The lattice parameter c of TiO2 (P4_2/mnm) depends on the share of Ti replaced by Si, and the task is to find the setting at which it equals 2.68 Å within 0.01 Å. All calculations use MACE-MPA-0+D3(BJ) in MACE 0.3.16. It should be kept in mind that the runs are restricted to the settings 0, 25, 50, 75 and 100 %.

The initial run is made at 50 % and gives 2.87 Å. This is too high, and a single run does not show which way the setting should move, so a second run is made at 25 %. It gives 2.90 Å.

The last step went in the wrong direction, so the next run is made on the other side, at 100 %. It gives 2.69 Å. This result lies close enough to the target, so no further runs are needed.